### Finding the strain along [100] under uniaxial stress that gives PbZrO3 (Amm2) its target volume per atom

At which strain along [100] under uniaxial stress does the volume per atom of PbZrO3 (Amm2) hit 14.856 Å³, within 0.006 Å³? We find out by running PBE calculations in GPAW 26.7.0. Keep in mind that the calculations can only be done at -2.4, -1.6, -0.8 and 0 %.

We start at -2.4 % and get 14.784 Å³. So far the result is too low. We know that stretching a crystal usually gives it more volume, so that points to -1.6 % as the next setting. It gives 14.819 Å³. A straight line through the last two runs reaches the target at about -0.75 %. The nearest available setting is -0.8 %, which gives 14.859 Å³. Close enough to the target of 14.856 Å³, so we are done after three runs.

For reference, here are all the runs described above, in the order they were made:

\begin{tabular}{lr}
\hline
strain (\%) & volume per atom (Å³) \\
\hline
-2.4 & 14.784 \\
-1.6 & 14.819 \\
-0.8 & 14.859 \\
\hline
\end{tabular}